The goal is an electron affinity of 1.755 eV, with a tolerance of 0.100 eV, among 10 films with (010) faces. We work through them one by one with r2SCAN calculations in the unnamed plane-wave code.

Earlier calculations give us the band gap for each candidate. They are collected here:

\begin{tabular}{lrrr}
\hline
candidate & crystal structure & film & band gap (eV) \\
\hline
Li3Al2GaO6(010) & C2/m & 8.5 Å & 4.11 \\
AlGa3As2P2(010) & Cm & 7.9 Å & 1.45 \\
Ag2SiSe3(010) & Cmc2\_1 & 10.8 Å & 1.44 \\
Mg2CdSeS2(010) & Cmc2\_1 & 10.7 Å & 2.92 \\
CdGeN2(010) & Pna2\_1 & 13.7 Å & 1.32 \\
MgSc2GeO6(010) & P2\_1/c & 10.6 Å & 3.62 \\
Cd2SiO4(010) & Pbam & 14.6 Å & 1.11 \\
ZrO2(010) & P2\_1/c & 10.5 Å & 2.49 \\
In3Sb2As(010) & Imm2 & 13.8 Å & 0.60 \\
SrN6(010) & Fddd & 8.6 Å & 3.93 \\
\hline
\end{tabular}

We can lean on what is known for films with (010) faces. There, those with a larger band gap have mostly shown a smaller electron affinity, and this guides the choice. We start with Cd2SiO4(010), and its electron affinity comes out at 4.189 eV. We're over the target, so the next candidate should have a larger band gap. SrN6(010) has 3.93 eV, and it comes out at 1.820 eV. The result for SrN6(010) is 1.820 eV, which meets the target after two runs altogether.